**Finding the biaxial strain in the (010) plane at which Zr5Hf2N7 (C2/m) attains a chosen strain normal to the plane**

Using PBE in SIESTA, I searched for the biaxial strain in the (010) plane at which the calculated strain normal to the plane of Zr5Hf2N7 (C2/m) equals 1.68 % to within 0.20 %. Calculations can be carried out only at the following settings: -2.4, -1.2, +1.2 and +2.4 %.

My first run used +1.2 % and gave a value of -0.84 %.
The value obtained so far was too low. Since a crystal that is stretched in a plane usually gets thinner across it, I chose -2.4 % as the next setting, which gave 1.78 %.
This lies within the tolerance around the target of 1.68 %, so I ended the search after two runs.
Between the computed settings, 1.68 % would be reached exactly at approximately -2.26 %.